# Solution: a crystal among crystals of space group R3 with a set band gap

Which of 10 crystals of space group R3 has a band gap of 2.596 eV, within 0.100 eV? The band gap is calculated with PBE+D3(BJ) in SIESTA, one candidate at a time. From earlier calculations we know the formation energy of each candidate. These values are collected below.

```
candidate   formation energy (eV/atom)
MgZnSiGeO6                       −2.17
BiSbI6                           −0.86
AlGa2N3                          −1.01
MgZnGe2O6                        −1.86
Sn3Se5S                          −0.43
Mg2SiGeO6                        −2.46
Cd2SiGeO6                        −1.75
ZnCdSiGeO6                       −1.81
Al2GaInO6                        −2.37
AlGa2As3                         −0.35
```

Earlier results for crystals of space group R3 show that those with a higher formation energy mostly have a smaller band gap. This guides the choice.

The first candidate is BiSbI6, with a band gap of 2.114 eV.

To bring the value up, we pick a crystal whose formation energy is lower: AlGa2N3, at −1.01 eV/atom. The result is 2.550 eV.

This crystal meets the target of 2.596 eV within the tolerance, so it is the one we wanted.